Finding the biaxial strain in the (001) plane at which HfTi2CrN4 (Pmmm) reaches a target in-plane stress

To find the biaxial strain in the (001) plane that gives HfTi2CrN4 (Pmmm) an in-plane stress of 10.73 GPa (within 1.00 GPa), I ran a series of PBEsol calculations in Quantum ESPRESSO. Of all the settings one might want, only -2, -1, +1 and +2 % can actually be computed.

I started at −2 %, which gives −12.54 GPa.

The value so far is too low. Since more stretching needs more tensile stress, the next setting to try is −1 %, which gives −6.06 GPa.

Fitting a straight line to the last two runs gives roughly +1.6 %. Taking the nearest available setting, +2 %, the result is 10.83 GPa.

That falls within the tolerance around the target, which ends the search.